# Step by step: setting the change in volume per atom of InI (Cmcm) with the pressure

At which pressure does the change in volume per atom of InI (Cmcm) reach -5.3 %? We allow a tolerance of 0.6 % and find the answer with PBEsol calculations in VASP 6.6.1. The settings available to us are limited to 1, 2, 3 and 4 GPa, so the search has to stay within these values.

The search starts at 3 GPa, where the result is -10.0 %. We are too low so far. A single run does not show which way to go, so a second run at 2 GPa is needed. It gives -7.3 %. The last two runs define a straight line, and that line reaches the target near 1.3 GPa. The closest setting on offer is 1 GPa. It gives -4.1 %. The search stops here with no match. A straight line between the results for 1 GPa and 2 GPa reaches -5.3 % at about 1.4 GPa, but those two neighbouring settings are the nearest we can use, and neither result is within the tolerance. The closer one is 1 GPa, at -4.1 %.